Locating the target Young's modulus in a screen of crystals that contain aluminium

Using PET-OMat-S+D3(BJ) in UPET, we calculate the Young's modulus of 11 crystals that contain aluminium one by one until one reaches 296.1 GPa within 8.0 GPa. Earlier calculations give the following volume per atom for the candidates:

| candidate | structure | volume per atom (Å³) |
|---|---|---|
| Al3GaBi2Sb2 | C2 | 30.6 |
| Al2PBrCl2 | P2/m | 26.2 |
| Al4AsP3 | R3m | 20.9 |
| AlInAsP | P3m1 | 24.1 |
| Ga3AlAs4 | P-43m | 22.9 |
| AlGa2In2P5 | C2 | 22.2 |
| AlInTe2 | P-6m2 | 32.6 |
| Al2AsP | Cm | 21.5 |
| YScAlN3 | P3m1 | 11.2 |
| GaAlSb2 | R3m | 29.0 |
| Al3GaRu2 | C2 | 13.7 |

For crystals that contain aluminium, earlier results link a larger volume per atom mostly to a lower Young's modulus. The next candidate is chosen accordingly.

1. The first candidate is Al3GaBi2Sb2, with a Young's modulus of 67.5 GPa.
2. Too low. We move to a smaller volume per atom and take Al3GaRu2 (13.7 Å³), which gives 243.6 GPa.
3. The result is below the target, so the next candidate has a smaller volume per atom. YScAlN3, at 11.2 Å³, gives 298.7 GPa.

With the target, 296.1 GPa, met, this is the crystal sought. The search ends after three runs.